Exercise: the mean nearest-neighbour distance of Ni4Si3Ge (R3) as a function of the biaxial strain in the (0001) plane

The task in this exercise is to find the biaxial strain in the (0001) plane that brings the mean nearest-neighbour distance of Ni4Si3Ge (R3) to 2.346 Å, to within 0.002 Å, using PBEsol as implemented in VASP 6.6.1. Calculations are available only at the following settings: -3, -1.5, 0, +1.5 and +3 %.

Starting at 0 %, the calculation yields 2.361 Å. The value so far is too high. Because stretching a crystal usually moves its atoms apart, the next setting should lie on the side this indicates, so we try −3 %. It gives 2.328 Å. Drawing a straight line through the last two points gives an estimate of about −1.4 %. We run the nearest setting, −1.5 %, and get 2.347 Å. This is within the tolerance, so the search ends.